# The density of crystals that contain copper and the search for a prescribed value

The following question is considered: which of 9 crystals that contain copper has a density of 5.13 g/cm³, within 0.20 g/cm³? The density is obtained with vdW-DF-C09 in SIESTA 5.4.2, one candidate after another. For all candidates the mean atomic mass is known in advance. The values are given in the following table.

| candidate | structure | mean atomic mass (u) |
|---|---|---|
| Al6CuPt3Rh2 | Cmmm | 85 |
| Ti2Al6CuPt3 | Cmmm | 76 |
| AlGaCu2Se4 | I-4 | 67 |
| ZnCu2WO4 | P4/mmm | 55 |
| InCuAg2 | P4/mmm | 99 |
| AlCuTe2 | I-42d | 86 |
| InCuAgIr | Pmmm | 120 |
| InCu2Ag | F-43m | 87 |
| Ga2InCu | P4/mmm | 79 |

The choice is guided by a trend seen in earlier results for crystals that contain copper: among them, a higher mean atomic mass mostly goes with a higher density.

As the first candidate, InCuAgIr is taken. Its density comes out as 12.69 g/cm³. A crystal with a lower mean atomic mass is needed because the last value is too high. The choice falls on AlGaCu2Se4 (mean atomic mass 67 u), which gives 5.06 g/cm³. This crystal is therefore the one that was sought, and the search ends.